Finding a target density among crystals that contain hafnium

Target: a density of 19.17 g/cm³, within 0.30 g/cm³. Candidates: 10 crystals that contain hafnium. Method: SG4 in VASP 6.6.1, one calculation at a time. The table gives the mean atomic mass, known for all candidates.

```
candidate	structure	mean atomic mass (u)
HfCdN2	I4_1/amd	80
Zr2Hf2SeS7	Cm	70
HfTaV2Ge2	P4mm	101
HfAu7Pt	Imm2	195
MgHfN2	I4_1/amd	58
HfTiO4	I-4m2	48
Hf4CN2	I4/mmm	108
Ba2HfSe2S2	I4/mmm	96
ScHfN2	R-3m	63
ZrHf3Si3Ge	Pm	98
```

Among crystals that contain hafnium, earlier results link the two properties. When the mean atomic mass is higher, the density is mostly higher. The choice follows this.

Start with ScHfN2. Result: 9.30 g/cm³.

Since the result is too low, the next candidate has a higher mean atomic mass. This is HfAu7Pt, with 195 u. Its result: 19.01 g/cm³.

The tolerance is met, so this is the crystal we wanted.